Selecting from crystals that contain germanium by volume per atom

Candidates from 13 crystals that contain germanium are calculated one by one with GFN1-xTB in tblite 0.8.0 until one has a volume per atom of 15.13 Å³ within 0.50 Å³. Each candidate's mean atomic mass, already known, is listed in the table.

| candidate | mean atomic mass (u) |
|---|---|
| Ge5Sn2Pb (P3m1) | 101.0 |
| Ge2Sn3 (R-3m) | 100.3 |
| TaSi3Ge3C (P3m1) | 61.9 |
| NbSi4Ge6Sn (C222) | 63.3 |
| Ge3C (P-3m1) | 57.5 |
| Si2Ge4Sn3C (Imm2) | 71.5 |
| GeSn4 (R-3m) | 109.5 |
| Si5Ge2Sn (Amm2) | 50.5 |
| Ge2Sn3 (Cm) | 100.3 |
| Si3Ge4Sn (I2_12_12_1) | 61.7 |
| NbSi3Ge2C2 (P3m1) | 43.3 |
| Ge3Sn (Cmcm) | 84.1 |
| Si2Ge5C (P-42m) | 53.9 |

The choice uses the trend found earlier for crystals that contain germanium: a higher mean atomic mass mostly comes with a larger volume per atom.

The search begins with Si2Ge5C, with a volume per atom of 20.76 Å³. A lower mean atomic mass should lower the result, so NbSi3Ge2C2 (43.3 u) is calculated next, giving 15.31 Å³. The search therefore ends here, with this crystal as the one sought.